The band gap of MgPbS2 (R3m) as a function of pressure

For MgPbS2 (R3m), we seek the pressure at which the band gap equals 1.02 eV within 0.01 eV, using rev-vdW-DF2 calculations in Quantum ESPRESSO. For reference, the available settings are 0, 1.5, 3 and 6 GPa, and no others.

A first run is made at 0 GPa. The result is 1.17 eV. A value above the target at the outermost setting leaves settings on one side only. The next, 3 GPa, yields 1.02 eV. The result meets the target within the tolerance, which ends the search after two runs.